Target for Nb2W2TeSe2S5 (Pm): a mean nearest-neighbour distance of 2.468 Å, within 0.001 Å. I vary the shear strain between [010] and [100] and calculate each setting with PBE+D3(BJ) in VASP. I can only run the calculations at 0, +1.12, +2.25 and +3.38 %.

Run 1, at 0 %, gives 2.477 Å. My first run was at one end of the range of settings, and its value came out too high. That leaves only settings on one side, so I ran +1.12 % next. It gives 2.474 Å. From a straight line through the last two runs the target should lie at about +3.4 %. At +3.38 %, the closest I can use, I get 2.468 Å. Close enough to 2.468 Å. I stop the search after three runs.